Search among 9 films that contain tantalum for a density of states near the Fermi level of 0.392 states/eV per atom, within 0.020 states/eV per atom. Each density of states near the Fermi level is calculated separately, with PBEsol in VASP 6.6.1.

The table lists the mean nearest-neighbour distance of each candidate. The values come from earlier calculations.

| candidate | crystal structure | film | mean nearest-neighbour distance (Å) |
|---|---|---|---|
| ZrTaN2(010) | C2/m | 6.1 Å | 2.09 |
| Ta2AsP(010) | Imm2 | 8.5 Å | 2.51 |
| TaMoN2(11-20) | P3m1 | 9.2 Å | 1.98 |
| Ta2Se(100) | P4/nmm | 6.7 Å | 2.62 |
| TaNbMo2(110) | Heusler | 9.0 Å | 2.71 |
| TaC(001) | rock salt | 8.9 Å | 2.13 |
| TaNbW(001) | – | 10 Å, Ta at the surface | 2.72 |
| TaReTe2S2(110) | Imm2 | 10.2 Å | 2.47 |
| Ta3Al2In(110) | – | 12 Å, In at the surface | 2.80 |

For films that contain tantalum, a larger mean nearest-neighbour distance mostly goes with a higher density of states near the Fermi level. We use this to pick the next candidate.

1. The first candidate is Ta2Se(100). Its density of states near the Fermi level comes out at 0.875 states/eV per atom.
2. The result is above the target. So the next pick is ZrTaN2(010), with a smaller mean nearest-neighbour distance of 2.09 Å. It gives 0.498 states/eV per atom.
3. The last result is too high. So a crystal with a smaller mean nearest-neighbour distance is next: TaMoN2(11-20), with 1.98 Å. It gives 0.383 states/eV per atom.

The tolerance is met, so this is the crystal we wanted.